Finding the biaxial strain in the (001) plane that gives Li5CuSO2 (P4/mmm) a chosen static permittivity

For Li5CuSO2 (P4/mmm), we look for the biaxial strain in the (001) plane at which the static permittivity comes to 9.28, within 0.06. Each run is a calculation with PBE in VASP. Calculations are available only at the following settings: -1.2, 0, +1.2 and +2.4 %.

The search begins at 0 %, where the result is 9.52.

The result is too high, but one run says nothing about the direction. A second run at +1.2 % gives 9.87.

Taking the last two runs and joining them with a straight line, we expect the target at roughly -0.8 %. The closest available setting, -1.2 %, gives 9.24.

With this, the target of 9.28 is met within the tolerance, and the search is complete.